The aim was to find which of 11 crystals of four elements has an effective electron mass of 0.16 mₑ to within 0.02 mₑ. Candidates were calculated one after another with VASP at the PBEsol level. Values of the minimum direct gap are available from earlier calculations for all candidates and are collected in the following table.

```
candidate,minimum direct gap (eV)
KMg2InS4 (I-42m),2.3
ZnHgSnS4 (I-4),1.2
LiHf2BiO6 (R3),3.1
AlGaCu2Se4 (I-4),0.5
SiGeSnS6 (P2),1.1
Al2Ag2SeS3 (C2),1.6
Cs2Ge2BrCl5 (Cmmm),0.5
SrTi2PbO6 (Imm2),2.2
Mg2InAgS4 (I-42m),1.6
LiH2BrO (Cmcm),4.5
YAl2InN4 (I-4),2.2
```

Candidates were selected with the help of earlier results for crystals of four elements, which show that a larger minimum direct gap mostly coincides with a larger effective electron mass. Initially, Mg2InAgS4 was calculated, and its effective electron mass was found to be 0.20 mₑ. The value being above the target, the next candidate was ZnHgSnS4, which has a smaller minimum direct gap (1.2 eV). It gave 0.17 mₑ. Since this result lies within the tolerance, the search was concluded with this crystal.